Target band gap within crystals of space group R3

Among 9 crystals of space group R3, one with a band gap of 4.6 eV within 0.1 eV is sought. B3LYP calculations in VASP 6.6.1, one candidate at a time. Crystal structures relaxed with PBEsol before these calculations.

Known mean atomic mass of each candidate:

```
candidate  mean atomic mass (u)
Si3Pb3N8                   58.4
Mg2TiSnO6                  31.1
ScAl2BiO6                  40.4
ScAlIn2O6                  39.8
ScGaBi2O6                  62.9
Li2GeTeO6                  31.0
AlIn3O6                    46.7
La3ScO6                    55.8
Pt3TeO6                    80.9
```

Previous results for crystals of space group R3 mostly pair a higher mean atomic mass with a smaller band gap, and candidates are chosen accordingly.

First candidate: Pt3TeO6, 0.7 eV.

Since the target is undershot, the next candidate is ScAl2BiO6, whose mean atomic mass is lower at 40.4 u, and it returns 4.6 eV.

This crystal is the one looked for, and the search ends here.